Which of 9 films that contain zinc has an ionisation energy of 10.296 eV, within 0.100 eV, is settled here by calculating the candidates one after another with HSE06@PBE in GPAW 26.7.0. Relaxed structures were taken from a prior step with PBE. Listed in the following table is the band gap of each candidate, as obtained in earlier calculations.

| candidate | crystal structure | film | band gap (eV) |
|---|---|---|---|
| MgZn3O4(010) | Cm | 4.9 Å | 3.6 |
| Mg2Zn3SnSe3S3(10-10) | P31m | 12.1 Å | 2.2 |
| ZnCdSe2(11-20) | P3m1 | 4.2 Å | 3.2 |
| ZnBe3TeSe2S(010) | Cm | 7.6 Å | 2.7 |
| ZnBe3O4(010) | Amm2 | 17.0 Å | 4.2 |
| BaZnPF(100) | P4/nmm | 8.3 Å | 2.0 |
| ZnF2(001) | rutile | 6.3 Å | 6.2 |
| ZnHgS2(11-20) | R3m | 8.1 Å | 2.3 |
| Na2ZnGeO4(010) | C2/m | 6.1 Å | 4.1 |

The choice of the next candidate draws on earlier results for films that contain zinc: there, a larger band gap mostly accompanies a higher ionisation energy. Starting with Mg2Zn3SnSe3S3(10-10), the calculation gives 5.412 eV. Since the value is too low, a crystal with a larger band gap is chosen next. This is ZnF2(001), with 6.2 eV, and it gives 10.308 eV. This crystal is therefore the one that was sought.